The lattice parameter a of Nb3CS2 (P-3m1) should come to 3.0884 Å, within 0.0030 Å. Runs with PBEsol in VASP 6.6.1 search for the pressure that gives it. Settings are limited to 0, 3, 6, 9 and 12 GPa.

A first run at 3 GPa yields 3.1193 Å. The current result is too high. This points to 9 GPa, because pressure usually shortens the lattice parameters, and the run at 9 GPa gives 3.0886 Å. This is within tolerance of the target, so the search ends.